To find the biaxial strain in the (001) plane at which In2Ge2O7 (Fd-3m) attains a band gap of 1.820 eV, within 0.030 eV, we performed a series of r2SCAN calculations with GPAW. Since runs are possible only at 0, +1.2, +2.4 and +3.6 %, the answer is restricted to these values.

An initial calculation at 0 % yields 2.010 eV. With the first run at the edge of the range giving too high a value, the search could continue in one direction only, and the run at +2.4 % then gave 1.573 eV.

Drawing a straight line through the last two points suggests that the target is reached at roughly +1.0 %. At the nearest available setting, +1.2 %, the calculation yields 1.800 eV. This value lies within the tolerance, so the search was complete after three runs.